# Finding the biaxial strain in its plane that gives WS2 (single layer) a chosen band gap

The aim is to find the biaxial strain in its plane that brings the band gap of WS2 (single layer) to 2.42 eV, to within 0.05 eV. Calculations use HSE06 in Quantum ESPRESSO. Before these calculations, the crystal structures were relaxed with PBEsol. We can run at 0, +1, +2 and +4 % only.

First, at +1 %: 2.26 eV. The value is below the target. With only one point, the direction is unclear, so we try +4 % and get 1.51 eV.

The linear estimate from the last two runs is about +0.4 %. At 0 %, the nearest setting available, the result is 2.42 eV. This lies within the tolerance of the target, so the search ends after three runs.